Among 14 crystals that contain oxygen, I search for a bulk modulus of 50 GPa within 4 GPa, using SevenNet-0 in SevenNet 0.13.0 for one candidate after another. The volume per atom of each candidate is known from earlier calculations and is listed below.

```
candidate            volume per atom (Å³)
Al3In5O12 (P1)                       10.9
InFeO3 (R-3)                         11.9
Al2Tl2SO3 (R-3m)                     20.0
CoSnBi2O6 (R3)                       13.9
Ta2VMoO8 (Cm)                        13.9
ZnPd3O4 (Pm-3n)                      12.0
ZrHf2Si3O12 (P1)                     16.3
Sr2HfTaO6 (P4/mmm)                   13.8
Ba3CaTi4O12 (Im-3m)                  12.8
MgHfO3 (Cmce)                        12.4
GeSnO4 (Pmmm)                        11.2
BaHf2PbO6 (P4/mmm)                   14.6
Zn2AlGa3O8 (R-3m)                    10.5
AlGaCu2O4 (P2/m)                     10.8
```

Earlier results for crystals that contain oxygen show that those with a larger volume per atom mostly have a lower bulk modulus. I used this to choose among the candidates.

I start with Zn2AlGa3O8, whose bulk modulus comes out at 169 GPa.

Since the value is above the target, I choose ZrHf2Si3O12, whose volume per atom is larger at 16.3 Å³. Its result is 48 GPa.

This crystal meets the target of 50 GPa, which ends the search.